I looked for a crystal among 9 point defects in crystals that contain indium whose maximum gap near the Fermi level is 1.213 eV, allowing 0.060 eV either way, using r2SCAN in the unnamed code on one candidate at a time. I list the change in volume per atom of each candidate here, as known from earlier calculations.

```
candidate  crystal structure                      defect  change in volume (%)
InP              zinc blende  Lu-doped, cell of 32 atoms                 0.870
KInP2S7                   C2  Ge-doped, cell of 33 atoms                 0.992
InAgS2                 I-42d  Zn-doped, cell of 32 atoms                −1.988
GaIn2AsP2                 Cm  Cd-doped, cell of 36 atoms                −0.202
InSb             zinc blende  Mo-doped, cell of 32 atoms                −0.971
La2ScInO6             P2_1/c  Pb-doped, cell of 40 atoms                 1.982
AlGaInSb3                 Cm  Ge-doped, cell of 36 atoms                −1.221
LiInSe2             I4_1/amd  Cl-doped, cell of 32 atoms                −0.586
Ga7InP8                I-4m2  Se-doped, cell of 32 atoms                 1.452
```

Among point defects in crystals that contain indium, a larger change in volume per atom has mostly gone with a larger maximum gap near the Fermi level in earlier results, so I let that guide which candidate to try.

The first candidate is Zn-doped InAgS2, and its maximum gap near the Fermi level comes out as 0.911 eV. The result is too low. Next is Ge-doped AlGaInSb3, whose change in volume per atom is larger at −1.221 %, and it gives 0.673 eV. The result for Ge-doped AlGaInSb3 moved away from the target, against the rule of thumb, so the change in volume per atom is not all that counts. I continue the search. To bring the value up I go to a larger change in volume per atom: Cd-doped GaIn2AsP2 at −0.202 % gives 0.816 eV. Too low, so I move to a larger change in volume per atom and pick Lu-doped InP (0.870 %). The result is 1.234 eV. This is the crystal I was looking for.